**Finding the strain along [110] under uniaxial stress that gives Ba2SnO4 (I4/mmm) the minimum direct gap we want**

Suppose we want the minimum direct gap of Ba2SnO4 (I4/mmm) to be 3.136 eV, give or take 0.008 eV. What strain along [110] under uniaxial stress is needed? Calculations with PBEsol, using VASP, will tell us. You cannot pick any setting you like, though. A run can be carried out at -1, 0, +1 and +2 % only.

The first run, at 0 %, gives 3.152 eV. The value is too high, but with only one run we do not yet know which direction to take. A second run at -1 % gives 3.156 eV. That step took us away from the target, so the next run is at +2 %, on the other side. This gives 3.067 eV. With the target bracketed by 0 % and +2 %, the next setting is +1 %, which gives 3.111 eV. No setting meets the tolerance. The target of 3.136 eV falls between the results for 0 % and +1 %, which are next to each other in the list of settings. Of these, 0 % comes closest, giving 3.152 eV. Drawing a straight line between the two results suggests the target would be reached at roughly +0.4 %.